The volume per atom of PdPtTe2S2 (Pm) depends on the biaxial strain in the (001) plane. We seek the setting that gives 20.55 Å³, within 0.04 Å³, using calculations with rev-vdW-DF2 in VASP. The admissible settings for a run are -1.6, -0.8, 0, +0.8 and +1.6 %. No other values can be treated.

A first calculation at 0 % gives a value of 20.71 Å³. We know from physics that stretching a crystal usually gives it more volume. With the present value too high, the appropriate next setting is -1.6 %, and the calculation there gives 20.35 Å³. From a linear estimate based on the last two runs, the target should be reached at about -0.71 %. The run at -0.8 %, the nearest possible setting, gives 20.52 Å³. This value is close enough to 20.55 Å³, and the search is complete after three runs.